Searching among crystals that contain gallium for a crystal with a prescribed minimum direct gap

The aim of this numerical experiment is to find, among 10 crystals that contain gallium, one whose minimum direct gap is 2.66 eV within 0.07 eV. The minimum direct gap is calculated with PBE in the unnamed code, one candidate at a time. Earlier calculations provide the formation energy for every candidate, and these values are collected in the table below.

| candidate | structure | formation energy (eV/atom) |
|---|---|---|
| Al2GaAs2P | Imm2 | -0.475 |
| ScGaInN3 | C2/c | -0.440 |
| ScGaN2 | P-4m2 | -0.938 |
| AlGaInAs3 | Imm2 | -0.341 |
| Ga3InO6 | R3 | -1.705 |
| Al2GaBN4 | Pm | -0.893 |
| AlGa5N6 | Cm | -0.596 |
| Al2Ga2As3P | R3m | -0.434 |
| AlGaIn2P4 | Cm | -0.374 |
| Al5GaP6 | P31m | -0.598 |

Since earlier results for crystals that contain gallium show a smaller minimum direct gap mostly accompanying a higher formation energy, this relation serves as a guide in the search.

As the first candidate we take Al2Ga2As3P. Its minimum direct gap comes out at 0.98 eV. To raise the value toward the target, a crystal with a lower formation energy is chosen next: ScGaN2, at -0.938 eV/atom, which gives 2.65 eV. That agrees with the target of 2.66 eV closely enough, so this is the crystal in question, and the search stops.